At which pressure does the volume per atom of ZrTiO4 (P-4m2) reach 9.632 Å³, within 0.020 Å³? Calculations with LDA in CP2K answer this. Keep in mind that the crystal can be computed at 0, 2.5, 5 and 10 GPa only.

At 0 GPa, the first calculation gives 10.061 Å³.

The value so far is too high. Since pressure lowers the volume per atom, the next setting to try is 5 GPa, which gives 9.829 Å³.

A linear estimate based on the last two runs gives about 9.2 GPa. Running at the nearest setting, 10 GPa, yields 9.629 Å³.

The search is therefore complete after three runs, with the result within the tolerance.